## Finding a crystal with a given formation energy among crystals that contain hafnium

Among 8 crystals that contain hafnium, we look for one with a formation energy of -1.733 eV/atom ± 0.090 eV/atom. Candidates are calculated one by one with HSE06 in the unnamed code. The mean nearest-neighbour distance of every candidate is known from earlier calculations and listed below.

```
candidate,mean nearest-neighbour distance (Å)
HfSiC2 (P-4m2),2.00
HfN (rock salt),2.26
Hf4C3N (Pm-3m),2.31
BaHfAl2O6 (R32),1.99
HfN (NiAs type),2.26
HfNi2Si2 (I4/mmm),2.37
SrSc2HfO6 (P4/mmm),2.12
HfSiO4 (F-43m),1.67
```

Among crystals that contain hafnium, a larger mean nearest-neighbour distance has mostly gone with a higher formation energy in earlier results, and the search uses this.

1. For SrSc2HfO6, the first candidate, the calculated formation energy is -2.959 eV/atom.
2. This is too low, so the next candidate has a larger mean nearest-neighbour distance: Hf4C3N, at 2.31 Å. It gives -1.310 eV/atom.
3. The value is too high. Moving to a smaller mean nearest-neighbour distance, we take HfN (rock salt), whose mean nearest-neighbour distance is 2.26 Å, and obtain -1.756 eV/atom.

With this result, the crystal fits the target of -1.733 eV/atom, and no further candidates are needed. The search took three runs.